## Selecting a crystal by density of states near the Fermi level among films that contain hafnium

PBEsol calculations in GPAW 26.7.0 are run one candidate at a time to find which of 11 films that contain hafnium has a density of states near the Fermi level of 1.8 states/eV per atom, within 0.1 states/eV per atom. From earlier calculations, the mean nearest-neighbour distance is known for every candidate:

```
candidate            crystal structure                     film  mean nearest-neighbour distance (Å)
HfNbC2(001)                          –   9 Å, Hf at the surface                                 2.21
HfN(001)                     rock salt                   13.5 Å                                 2.20
Hf2Ag(001)                      I4/mmm                    5.9 Å                                 2.92
HfCu2P2(10-11)                   P-3m1                    8.6 Å                                 2.33
HfTa3(010)                        Cmmm                    4.7 Å                                 2.74
HfTi2Ta2Si2Ge2(001)                  –  13 Å, Ti at the surface                                 2.63
HfTa2C3(10-10)                   P-3m1                   11.0 Å                                 2.11
HfGe2(001)                        Cmcm                    7.5 Å                                 2.63
Hf3Si2(100)                     P4/mbm                   10.5 Å                                 2.60
Hf3Ge2(100)                     P4/mbm                    3.6 Å                                 2.74
HfTa2Si4Ge2(001)                  C222                    6.7 Å                                 2.64
```

For films that contain hafnium, earlier results indicate that the density of states near the Fermi level is mostly higher where the mean nearest-neighbour distance is larger, which informs the choice of candidate.

1. First, HfTa2C3(10-10) is calculated, giving 0.3 states/eV per atom.
2. Since the result is too low, HfTa3(010) is chosen for its larger mean nearest-neighbour distance (2.74 Å). It gives 1.8 states/eV per atom.

Here the result falls within the tolerance, identifying this crystal as the one looked for.